To find a Fermi velocity of 2.94 ×10⁵ m/s, within 0.03 ×10⁵ m/s, among 10 crystals that contain nickel, we evaluate the candidates one at a time with AM05 in Quantum ESPRESSO. The structures we use had previously been relaxed with a different method, PBEsol. For every candidate, the mean atomic mass is available beforehand and appears in the table below.

| candidate | mean atomic mass (u) |
|---|---|
| CrNiTe2 (P-3m1) | 91 |
| NiRhRu2 (Pmmm) | 91 |
| FeNi3 (Cu3Au type) | 58 |
| CoNiRu2 (P2/m) | 80 |
| FeNiPd2 (P2/m) | 82 |
| CoNiPt2 (R3m) | 127 |
| FeNiPt2 (P2/m) | 126 |
| FeCo2Ni (P2/m) | 58 |
| NiPt (P4/mmm) | 127 |
| NiCu (WC type) | 61 |

The choice follows a trend from earlier results for crystals that contain nickel: those with a higher mean atomic mass mostly have a higher Fermi velocity.

We begin with CoNiRu2 and obtain 2.31 ×10⁵ m/s. To raise the result, the next candidate is CoNiPt2, whose mean atomic mass of 127 u is higher. It gives 3.62 ×10⁵ m/s. Since the value is too high, the search moves to FeNiPd2, whose mean atomic mass is lower at 82 u. Its result is 3.03 ×10⁵ m/s. No untried candidate has a mean atomic mass between 80 u and 82 u, the range in which the results so far and the guiding rule place the wanted crystal. The search therefore ends here, after three runs. It comes closest to the target of 2.94 ×10⁵ m/s with FeNiPd2, at 3.03 ×10⁵ m/s.